At which share of Bi replaced by Sb does the lattice parameter a of GaInBiAs (R3m) come to 4.4519 Å, within 0.0040 Å? We determine this with PET-OMat-S in UPET 0.3.1. Only the settings 0, 25, 50, 75 and 100 % are open to calculation.

A first calculation at 75 % gives 4.4104 Å.

Since the result is too low and one run does not fix the direction, a second run follows at 25 %. It gives 4.4517 Å.

With this value inside the tolerance, no further run is needed.